## A target density among crystals of space group Pnnm

Task: among 12 crystals of space group Pnnm, find one whose density is 5.791 g/cm³, within 0.300 g/cm³. Candidates are computed one after another. We use PBE in the unnamed plane-wave code.

Below, each candidate appears with its known mean atomic mass.

\begin{tabular}{lr}
\hline
candidate & mean atomic mass (u) \\
\hline
TiTe2 & 101.02 \\
AgO2 & 46.62 \\
Mg2Cl & 28.02 \\
SrMo2 & 93.17 \\
AuS2 & 87.03 \\
PtSe2 & 117.67 \\
Cu2Cl & 54.18 \\
PtSb2 & 146.20 \\
Hf2C & 123.00 \\
Ca2Pd & 62.19 \\
Mo2As & 88.94 \\
Y2W & 120.55 \\
\hline
\end{tabular}

Earlier results for crystals of space group Pnnm show a pattern. Those with a higher mean atomic mass mostly have a higher density. This guides the choice. First candidate: Y2W, with a density of 7.141 g/cm³. The result lies above the target. So we move to a lower mean atomic mass. TiTe2, with 101.02 u, gives 6.227 g/cm³. A linear estimate asks for a mean atomic mass of about 91.70 u. Of the remaining crystals, SrMo2 is nearest, with 93.17 u. This gives 6.165 g/cm³. The last two results define a straight line. It reaches the target at a mean atomic mass of roughly 45.82 u. The nearest candidate left is AgO2, at 46.62 u, which gives 5.875 g/cm³. That is the crystal we wanted. The search took four runs.